The task: find the share of Ga replaced by In that gives AlGa3S6 (R3) a formation energy of −0.81 eV/atom, within 0.01 eV/atom. We calculate with r2SCAN in VASP. We can run the calculation only at 0, 33.3, 66.7 and 100 %.

We begin with 100 %. This gives −0.85 eV/atom. With the first run placed at the extreme end of the range and its result too low, the search could only move in one direction. 66.7 % was therefore tried next, giving −0.81 eV/atom. This lies within the tolerance of the target, so the search ends.